Problem: find the strain along [1-100] under uniaxial stress at which the minimum direct gap of GaIn3Se4 (P3m1) reaches 0.237 eV within 0.020 eV. The minimum direct gap is calculated with PBE+D3(BJ) in VASP 6.6.1. Calculations are available only at the following settings: -2.4, -1.2, 0, +1.2 and +2.4 %.

A first calculation at -2.4 % returns 0.460 eV. An extreme setting was used first and gave a value above the target. The search is thus confined to the settings on the opposite side, of which 0 % is taken next. It yields 0.318 eV.

A straight line through the last two runs reaches the target at about +1.4 %. The nearest available setting is +1.2 %, which gives 0.239 eV. This meets the target: at +1.2 % the value is 0.239 eV.